Here's a search for the strain along [001] under uniaxial stress at which Ba2HfPbO6 (P4/mmm) has a band gap of 1.93 eV (tolerance 0.03 eV). All runs are HSE06, done in VASP. Before these calculations, the structures had been relaxed with r2SCAN, which is another method. The calculations can only be done at -2.4, -1.2, 0, +1.2 and +2.4 %. Any answer has to come from that set.

Starting at 0 %, the result is 1.59 eV. That's too low, and from one run there's no telling which way to go, so the second run is at −1.2 %. It gives 1.77 eV. The linear estimate from the last two runs is about −2.3 %. I used the nearest available setting, −2.4 %, and got 1.95 eV. This one is inside the tolerance, which ends the search.